The search determines the biaxial strain in the (001) plane at which the strain normal to the plane of ZrHfN2 (P4mm) reaches 0.41 % to within 0.08 %, using PBEsol calculations in VASP. Values exist only at -2, -1, +1 and +2 %, with no intermediate settings.

Initially, at +1 %, the value is -0.42 %. With the current value too low, the search moves to -1 %, because a crystal that is stretched in a plane usually gets thinner across it. This setting gives 0.37 %. The target is reached at -1 %, with 0.37 %, after two runs.